Which of 8 crystals that contain tin has a maximum atomic spin moment of 3.888 μB, within 0.200 μB? The maximum atomic spin moment is calculated for one candidate at a time with AM05 in SIESTA. The geometries come from a prior relaxation with r2SCAN.

Earlier calculations give the density of states near the Fermi level of each candidate:

```
candidate          DOS within 0.2 eV of the Fermi level (states/eV per atom)
InNi3Cu3Sn (Pmm2)                                                       0.80
Co3Au3Sn2 (R-3m)                                                        1.00
MnPt2Sn (Heusler)                                                       0.50
MnPd2Sn (Heusler)                                                       0.45
MnAg2Sn (Heusler)                                                       0.33
InNi3Au3Sn (Pmm2)                                                       0.86
MnAu2Sn (Heusler)                                                       0.30
InNi3Pd3Sn (Pmm2)                                                       1.19
```

Earlier results for crystals that contain tin show that those with a higher density of states near the Fermi level mostly have a smaller maximum atomic spin moment. This guides the choice. The first candidate is Co3Au3Sn2, with a maximum atomic spin moment of 1.685 μB. The last result is below the target, so MnPd2Sn follows, whose density of states near the Fermi level of 0.45 states/eV per atom is lower. It yields 4.064 μB. That matches the target of 3.888 μB, and the search among the crystals stops here.